# Setting number of layers to obtain a target electron affinity for HfSeS (P3m1)

The aim was to find the number of layers at which the electron affinity of HfSeS (P3m1) reached 4.97 eV, within 0.01 eV. Calculations with PBE+D3(BJ) in VASP 6.6.1 were used to answer this. The workflow allowed runs at 1, 2, 3 and 4 layers and at no other settings.

At 3 layers, the first run gave 5.07 eV.

As the value exceeded the target and one run could not show the direction, a second run was made at 2 layers. It returned 5.04 eV.

The previous step moved in the right direction without reaching the target, so the search continued at 1 layer, which gave 4.97 eV.

This was within the tolerance of the target, and the search ended after three runs.